We searched for the share of O replaced by S that brought the density of LiAgO (I4/mmm) to 4.33 g/cm³, within 0.09 g/cm³, using PBE calculations performed with the unnamed code. The grid of settings comprised 0, 25, 50, 75 and 100 % only.

Starting at 75 %, we obtained 3.87 g/cm³.

Since the value was below the target and one run gave no indication of direction, a second calculation was performed at 50 %, yielding 4.35 g/cm³. The target was met at 50 %, where the calculation gave 4.35 g/cm³.